Looking for the share of Si replaced by Al that puts the density of states near the Fermi level of Si4Ge3C (P-43m) at 0.166 states/eV per atom to within 0.009 states/eV per atom, using LDA calculations in GPAW. All geometries had been relaxed with PBEsol before this step. The available settings are limited to 0, 6.25, 12.5 and 25 %, and the answer must be sought among these.

We started at 12.5 % and got 0.207 states/eV per atom. Too high so far. To see which direction helps, a second run at 25 %: 0.270 states/eV per atom. The linear estimate says about 4.4 %. We ran the nearest available setting, 6.25 %, and got 0.164 states/eV per atom. That is within the tolerance, so the search stops here after three runs.